We seek the biaxial strain in the (0001) plane at which Zn4CdTeS4 (R3m) has a mean nearest-neighbour distance of 2.400 Å, within 0.001 Å. The answer comes from PBE calculations in VASP. We can compute results at -2, -1, 0, +1 and +2 %, and at no other setting.

The search begins at -2 %, with a result of 2.394 Å.

The current result is too low. Because stretching a crystal usually moves its atoms apart, the search turned to -1 %, which gave 2.400 Å.

This matches the target within the tolerance, so the search ends after two runs.